For Zr2CN (P4/mmm), the Fermi velocity depends on the strain along [100] under uniaxial stress. Using PBEsol in VASP, we search for the strain along [100] under uniaxial stress that gives 7.919 ×10⁵ m/s, within 0.008 ×10⁵ m/s. Consider only 0, +0.75, +1.5 and +2.25 %, since runs at any other setting are not possible here.

We begin at 0 % and obtain 8.080 ×10⁵ m/s. The first value is too high, and it was obtained at an end of the range. Only one direction is left. Setting +0.75 % gives 8.001 ×10⁵ m/s. Drawing a straight line through the last two results puts the target near +1.53 %. The closest setting available is +1.5 %. It gives 7.943 ×10⁵ m/s. The change was in the right direction but insufficient. Continuing to +2.25 % gives 7.923 ×10⁵ m/s. Since this agrees with the target 7.919 ×10⁵ m/s within the tolerance, the search stops here.